I had 10 crystals of space group Amm2 and wanted one with an effective electron mass of 0.483 mₑ, give or take 0.020 mₑ. Using PBE in VASP, I calculated the effective electron mass for one candidate after another.

Here is the band gap of each candidate, as found in earlier calculations.

```
candidate,band gap (eV)
Sr2HfPbO6,0.655
NbSb2AsO10,1.222
BaSrZr2O6,3.219
HfGeO3,2.524
Ta3NbO10,2.645
NaScHf2O6,3.188
Ca8Bi3SbO2,0.870
NbInPb2O6,2.683
Na2LiS3,0.637
Li8SiGeO8,4.473
```

To pick the next candidate, I leaned on a pattern seen in earlier results for crystals of space group Amm2: where the band gap is larger, the effective electron mass is mostly larger as well.

I started with HfGeO3, which gives 0.571 mₑ. The result is above the target, so I picked NbSb2AsO10, whose band gap is smaller at 1.222 eV. It gives 0.476 mₑ. So NbSb2AsO10 it is, with 0.476 mₑ. That took two runs.